**The Debye temperature of crystals of three elements and a search for a chosen value**

I tried to identify which of 16 crystals of three elements has a Debye temperature matching 500 K within 20 K. For this I ran r2SCAN+rVV10 calculations in VASP 6.6.1, one candidate at a time. The table below lists the mean nearest-neighbour distance of each candidate, taken from earlier calculations.

```
candidate,structure,mean nearest-neighbour distance (Å)
Nb6AuPt,Pm-3,2.6499
LaOF,half-Heusler,2.4773
TiAlRu2,Heusler,2.6178
HfSiC2,P-4m2,1.9926
TiSiC2,P-4m2,1.9388
Al3AsP2,P3m1,2.3784
Cd3Te2Se,P-3m1,2.9447
In4AsP3,P-43m,2.5635
ZrGeN2,R-3m,2.2900
AlTlSe2,I4/mcm,2.6040
Al3P2N,P3m1,2.1262
Ga3P2N,P3m1,2.1528
Cd2SeS,P-4m2,2.5728
PtTeSe,P3m1,2.6082
AlRu2Mo,Heusler,2.6296
Al3SbAs2,I-4m2,2.5037
```

Since earlier results for crystals of three elements show that a larger mean nearest-neighbour distance mostly means a lower Debye temperature, I used the mean nearest-neighbour distance to decide where to look next. I started with Al3SbAs2, which gave 359 K. Since the result was below the target, I moved to a smaller mean nearest-neighbour distance and tried ZrGeN2 (2.2900 Å), which gave 572 K. I drew a straight line through my last two results, which reaches the target at a mean nearest-neighbour distance of roughly 2.3622 Å. I therefore chose Al3AsP2, whose mean nearest-neighbour distance is 2.3784 Å, and got 498 K. That meets the target of 500 K within the tolerance, so this is the crystal I wanted, found after three runs.